I have 13 crystals of space group Cc that contain nitrogen to choose from and want one with a lattice parameter c of 6.16 Å, within 0.03 Å. The lattice parameter c is calculated with PBE in VASP, candidate by candidate.

The mean atomic mass of each candidate is already known and is listed below.

```
candidate  mean atomic mass (u)
ZrSi2N4                    29.1
Hf3RuN2                   110.8
Zr2N2O                     45.3
ZrSiN2O                    32.7
AlGa2N3                    34.7
WMoN2                      77.0
Hf2N2O                     80.2
SiC2N4                     15.4
TiGeN2O                    32.9
Na3WN3                     42.1
TiMoN2                     43.0
ZrHf3N2                   109.1
Ti2N2O                     27.9
```

Within crystals of space group Cc that contain nitrogen, the earlier data show that a higher mean atomic mass usually means a larger lattice parameter c. This guides which crystal I look at next.

For Ti2N2O, the first crystal I calculate, the result is 5.56 Å. The result lies below the target. Next I take Hf2N2O, with a higher mean atomic mass of 80.2 u, and obtain 5.85 Å. The value falls short of the target, so I move to ZrHf3N2, whose mean atomic mass of 109.1 u is higher. The calculation gives 6.17 Å. This candidate is the one I wanted, found after three runs.